Finding the biaxial strain in the (001) plane that gives NbAl3 (I4/mmm) a chosen minimum optical phonon frequency

Using MACE-MPA-0 in MACE, we will search for the biaxial strain in the (001) plane at which the minimum optical phonon frequency of NbAl3 (I4/mmm) comes to 180.1 cm⁻¹, allowing a deviation of 0.6 cm⁻¹. Before you choose, check which settings are available. The calculations exist only for 0, +0.75, +1.5 and +2.25 %.

The first calculation, at +0.75 %, gives 184.3 cm⁻¹. That is too high. With only one run, we do not yet know which way to go, so a second run is made at +1.5 %. It gives 180.0 cm⁻¹. We are now within the tolerance, which ends the search after two runs.